Which of these 16 crystals that contain scandium has a formation energy of −0.6107 eV/atom, within 0.0900 eV/atom? To find out, I calculate the formation energy for one candidate at a time with PBEsol in the unnamed plane-wave code. Here is the mean nearest-neighbour distance of each candidate, as known from earlier calculations:

| candidate | mean nearest-neighbour distance (Å) |
|---|---|
| ScAl2RuO6 (R3) | 1.9031 |
| Sc2AlIn2N5 (C2/m) | 2.1722 |
| YSc2In2N5 (R3m) | 2.2869 |
| MgScCu2 (Heusler) | 2.7309 |
| ScGeBiTe2S2 (Imm2) | 2.5875 |
| YScInN3 (I4mm) | 2.2525 |
| Ba2ScRuO6 (Fm-3m) | 2.1477 |
| YScO3 (Pnma) | 2.1057 |
| YSc2N3 (P-3m1) | 2.2851 |
| ScZn2Te3Cl (P-6m2) | 2.7384 |
| ScTiN2 (R-3m) | 2.1408 |
| ScZrAg6 (P-6m2) | 2.9074 |
| Y3Sc2GaN6 (C2/m) | 2.2479 |
| ScGa2InO6 (P1) | 1.9294 |
| ScAlN2 (P3m1) | 1.9512 |
| LaScIn2O6 (P-6m2) | 2.1654 |

What helps here is that, for crystals that contain scandium, earlier results show a larger mean nearest-neighbour distance mostly going with a higher formation energy. I picked candidates on that basis. I started with ScAl2RuO6, which gave −2.5229 eV/atom. That is too low, so the next candidate has a larger mean nearest-neighbour distance: ScGeBiTe2S2, with 2.5875 Å. It gave −0.5699 eV/atom. Since that is close enough to −0.6107 eV/atom, this crystal is the one the search was meant to find, and the search ends after two runs.